This search covers 12 crystals that contain oxygen. The target is a minimum direct gap of 6.774 eV, within 0.100 eV, and each candidate gets its own G0W0@PBE run in VASP 6.6.1. The structures were relaxed beforehand with r2SCAN.

We already have the mean atomic mass for each crystal, listed below.

| candidate | structure | mean atomic mass (u) |
|---|---|---|
| Si3GeO8 | P2/m | 23.74 |
| BaSrZr2O6 | P4/mmm | 50.34 |
| YAlO3 | cubic perovskite | 32.78 |
| Sr2ZrHfO6 | Fm-3m | 54.09 |
| Cd2SiGeO6 | R3 | 42.15 |
| BaSrTi2O6 | P4/mmm | 41.67 |
| Sr2ZrHfO6 | P4/mmm | 54.09 |
| MgHfZnSnO6 | R3 | 48.29 |
| ZrSiO4 | P4/nbm | 30.55 |
| GeCO4 | F-43m | 24.77 |
| CaHgSO | P6_3mc | 72.18 |
| ZnGeO3 | R-3 | 37.20 |

We use a trend from earlier results for crystals that contain oxygen: where the mean atomic mass is higher, the minimum direct gap is mostly smaller.

We calculate MgHfZnSnO6 first and get 5.006 eV.

The value is below the target. We move to a lower mean atomic mass and try ZrSiO4 (30.55 u), which gives 5.195 eV.

Since the result is too low, the next candidate has a lower mean atomic mass: Si3GeO8, at 23.74 u, giving 6.724 eV.

That matches 6.774 eV. The search ends after three runs.